Suppose we need the volume per atom of ZrCu (CsCl type) to be 16.792 Å³, within 0.010 Å³. We find the strain along [111] under uniaxial stress that achieves this by calculating with PBEsol in VASP at one setting after another. Keep in mind that the search is limited to the settings 0, +1.5, +3 and +4.5 %, because runs can only be carried out at these.

We begin at +3 % and obtain 16.955 Å³. The result so far is too high. Since stretching a crystal usually gives it more volume, the next setting should lie on the side that corrects this, so we ran +1.5 %, which gave 16.877 Å³. A straight line through the last two runs reaches the target at about -0.1 %. The nearest available setting is 0 %, which gives 16.798 Å³. This meets the target within the tolerance, and the search stops here. All together, three runs were made.